Which of 10 crystals of space group P-4m2 has a maximum zone-centre phonon frequency without LO shift of 643 cm⁻¹ within 20 cm⁻¹? Maximum zone-centre phonon frequency without LO shift is calculated one candidate at a time with vdW-DF-cx in SIESTA.

Earlier calculations give the bulk modulus of each candidate:

```
candidate   bulk modulus (GPa)
HfSiC2                  174.58
In2SbP                   50.23
GaTlSb2                  38.79
GeSnPb2                  37.00
In2SbAs                  46.81
TlNiSb2                  45.08
Al2SbAs                  59.17
Al3CuP2Te2               67.95
HfSnC2                  135.69
Al3CuP2Se2               75.76
```

The search is guided by earlier results for crystals of space group P-4m2: where the bulk modulus is higher, the maximum zone-centre phonon frequency without LO shift is mostly higher as well.

The first candidate, In2SbAs, gives 200 cm⁻¹. Since the result falls short, the next pick has a higher bulk modulus: HfSnC2 at 135.69 GPa, yielding 654 cm⁻¹. Close enough to 643 cm⁻¹, so this is the crystal sought.